**Search for a specified band gap in crystals that contain gallium**

Which of 12 crystals that contain gallium has a band gap of 3.6 eV, within 0.1 eV? We answer this by calculating the band gap of one candidate after another with RPBE in VASP. The crystal structures had been relaxed with PBEsol before these calculations. The mean atomic mass of each candidate is already known and is listed below.

```
candidate	structure	mean atomic mass (u)
Sc2Ga2SiO8	C2/m	29.6
AlGaBN3	Pm	24.9
GaInN2	P3m1	53.1
GaBP2	P3m1	35.6
Ga2SbAs	R3m	84.0
GaInSe2	I4/mcm	85.6
ScAlGaN3	Imm2	30.6
ZrGa12	Fm-3m	71.4
TiGa3	I4/mmm	64.3
AlGa4SbAs2P2	Cm	63.9
Ga3AuPt2	C2	132.7
GaAlAs2	Pmc2_1	61.6
```

Earlier results for crystals that contain gallium link a higher mean atomic mass to a smaller band gap in most cases, and the candidates are chosen accordingly.

The first candidate is ZrGa12, with a calculated band gap of 0.0 eV. Being below the target, the result calls for a lower mean atomic mass. The next candidate, Sc2Ga2SiO8 at 29.6 u, gives 3.5 eV. It is the crystal that was looked for, and the search ends here.